Runs with PBE0@PBE in GPAW 26.7.0 search for the share of As replaced by P that brings the band gap of As3H5O10 (P-1) to 8.7 eV, within 0.1 eV. Geometries were taken from r2SCAN+D3(BJ) relaxations done before these calculations. The available settings are 0, 33.3, 66.7 and 100 %, and nothing in between can be run.

Starting at 0 % yields 6.2 eV.

Run one took an extreme setting and fell short. Settings on one side are all that is left. Trying 33.3 % gives 6.7 eV.

Going the same way, the search continues at 66.7 %. Result: 7.3 eV.

That step moved toward the target, not far enough. A run at 100 % yields 8.7 eV.

Here the search ends, since the result is within the tolerance.